# Finding the biaxial strain in the (001) plane that gives B2PN (Cm) the right mean nearest-neighbour distance

Calculations with PBEsol in VASP are used to track down the biaxial strain in the (001) plane at which the mean nearest-neighbour distance of B2PN (Cm) comes to 1.694 Å, allowing a margin of 0.001 Å. Runs are available at -1.5, -0.75, 0, +0.75 and +1.5 % and at no other settings.

The first run, at 0 %, gives 1.688 Å. It is known that stretching a crystal usually moves its atoms apart. Since the value found so far is too low, the search shifts accordingly to +1.5 %, where the result is 1.699 Å.

A linear estimate from the last two runs points to roughly +0.82 %, so the next run uses the nearest available setting, +0.75 %, and yields 1.694 Å. With that, the target of 1.694 Å is met within the tolerance, and three runs turned out to be enough.

Taken together, the calculations described so far appear in the following table in the order in which they were run.

| strain (%) | mean nearest-neighbour distance (Å) |
|---|---|
| 0 | 1.688 |
| 1.5 | 1.699 |
| 0.75 | 1.694 |